In this example, runs with r2SCAN in the unnamed plane-wave code are made at different settings of pressure until the lattice parameter a of NiPtSi (half-Heusler) lies within 0.009 Å of 5.549 Å. Runs can be carried out at 0, 5, 10, 15 and 20 GPa, and at no other setting.

The search starts at 0 GPa. The result there is 5.566 Å. So far the value is too high. It is known that pressure usually shortens the lattice parameters. The search therefore moves to 10 GPa, with the result 5.480 Å.

With the target enclosed by the runs at 0 GPa and 10 GPa, we run at 5 GPa, which lies between them, and obtain 5.520 Å. The target of 5.549 Å falls between the results of two adjacent settings, 0 GPa and 5 GPa. Both miss the tolerance. The nearer result belongs to 0 GPa and is 5.566 Å. On a straight line between the two results, the target is reached at about 1.8 GPa.

The following table gives the runs in the sequence in which they were carried out.

```
pressure (GPa)  a (Å)
0               5.566
10              5.480
5               5.520
```